For TaNbO5 (Pm), we seek the pressure at which the mean nearest-neighbour distance equals 1.919 Å within 0.001 Å, using PET-MAD-S 1.6+D3(BJ) calculations in UPET. For reference, the available settings are 0, 4, 8 and 12 GPa, and no others.

The search starts at 12 GPa, with a result of 1.893 Å. It is known that pressure usually brings the atoms closer together. With the current value too low, the next setting to try is 8 GPa, which yields 1.895 Å. The value moved toward the target but did not reach it. Going further, to 4 GPa, gives 1.902 Å. Continuing in the same direction, the next run is at 0 GPa, with a result of 1.919 Å. That is close enough to the target of 1.919 Å, and the search stops here.